Which of 10 crystals that contain chlorine has a formation energy of −1.29 eV/atom, within 0.06 eV/atom? To find out, we calculate the formation energy of one candidate after another with PBEsol in VASP.

The following table lists the mean nearest-neighbour distance of each candidate, taken from earlier calculations.

| candidate | mean nearest-neighbour distance (Å) |
|---|---|
| RbK3Cl4 (Pm-3m) | 3.1670 |
| Cd2PCl (P3m1) | 2.5290 |
| NbAlP2Cl2 (P2/m) | 2.3190 |
| CsSrBr2Cl (Pm) | 3.0443 |
| Rb2CaSnBrCl5 (Amm2) | 2.8472 |
| Cs2SnBr4Cl2 (I4/mmm) | 2.8221 |
| Rb2CuSbCl6 (P-3m1) | 2.7573 |
| CsRbTl2BrCl5 (Imm2) | 2.8392 |
| BaPCl (I4mm) | 2.5458 |
| Tl2ICl (Amm2) | 3.0845 |

The choice of candidates is guided by earlier results for crystals that contain chlorine, in which a larger mean nearest-neighbour distance mostly came with a lower formation energy. For CsSrBr2Cl, the first crystal calculated, the result is −2.20 eV/atom. To bring the value up, we go to a smaller mean nearest-neighbour distance. The candidate BaPCl, at 2.5458 Å, gives −0.94 eV/atom. Following a straight line through the last two results, the target should lie near a mean nearest-neighbour distance of 2.6843 Å. The closest remaining candidate, Rb2CuSbCl6 at 2.7573 Å, gives −1.25 eV/atom. Since this is within the tolerance of the target, no further crystals need to be examined.